## Si (diamond): maximum zone-centre vibration frequency against share of Si replaced by Ge

At which share of Si replaced by Ge does the maximum zone-centre vibration frequency of Si (diamond) reach 280.3 cm⁻¹, to within 10.0 cm⁻¹? Calculations with PBEsol in the unnamed plane-wave code answer this. Runs are possible only at 0, 12.5, 50, 87.5 and 100 %.

Starting at 12.5 %, the value comes out at 496.9 cm⁻¹. That is too high, and one run does not show which way to go. A second run at 87.5 % gives 376.8 cm⁻¹. Right direction, too short a step. At 100 %, further on, the value is 284.5 cm⁻¹. This lies close enough to the target of 280.3 cm⁻¹, and the search stops after three runs.